At which pressure does the lattice parameter a of La (hcp) come to 3.6007 Å, within 0.0200 Å? I answered this with r2SCAN calculations in the unnamed code. Runs can be done at 0, 2, 4 and 8 GPa and at no other setting.

My first run was at 2 GPa. It gave 3.7215 Å. At this point the result was too high. It is known that pressure usually shortens the lattice parameters, and that told me which side to search on. The next setting was 4 GPa, with a result of 3.6109 Å. Since this lies within the tolerance, no further runs were needed. The search took two runs in total.